## What biaxial strain in the (110) plane gives TiCo2Ir (P4/mmm) the density we want?

The question here is which biaxial strain in the (110) plane brings the density of TiCo2Ir (P4/mmm) to 12.16 g/cm³, within 0.02 g/cm³. We answer it with r2SCAN calculations in GPAW. Only -1, -0.5, 0, +0.5 and +1 % are available as settings for the runs.

A first calculation at +0.5 % yields 12.00 g/cm³. The value so far is too low. Since stretching a crystal usually lowers its density, the next setting to try is -0.5 %, which gives 12.17 g/cm³. That is close enough, and the search ends. Interpolated between the runs, the precise point for 12.16 g/cm³ lies near -0.441 %.